At what pressure would the lattice parameter a of ScRu (CsCl type) reach 3.1709 Å, within 0.0030 Å? Calculations with SevenNet-0 in SevenNet 0.13.0 were used to find out. Only a fixed set of settings was available for the simulations: 0, 2, 4, 6 and 8 GPa.

The initial run was made at 0 GPa and gave 3.2129 Å. With the current value too high, the search drew on a basic fact: pressure usually shortens the lattice parameters. Following it, the next run was made at 4 GPa and gave 3.1832 Å.

Fitting a straight line to the last two runs gave an estimate of about 5.7 GPa. The closest available setting was 6 GPa, and it yielded 3.1720 Å. This matched 3.1709 Å closely enough, and the search was complete.